Finding the strain along [110] under uniaxial stress that gives AlRu (CsCl type) the wanted uniaxial stress

At which strain along [110] under uniaxial stress does the uniaxial stress of AlRu (CsCl type) reach 6.5 GPa, within 0.7 GPa? I answer this question with PBE calculations in the unnamed code. I can only run the calculation at the following settings: -2.4, -1.2, +1.2 and +2.4 %.

I start with a run at -1.2 % and obtain -3.5 GPa. My result is too low at this point. Since more stretching needs more tensile stress, the next setting should be +1.2 %. It gives 3.4 GPa. A linear estimate based on the last two runs gives about +2.3 %. Since +2.4 % is the nearest setting available, I run it and find 6.5 GPa. This is within the tolerance, so the search ends here.

To close, I list the runs described above in the table below, kept in the order in which I ran them.

```
strain (%)  uniaxial stress (GPa)
-1.2                         -3.5
1.2                           3.4
2.4                           6.5
```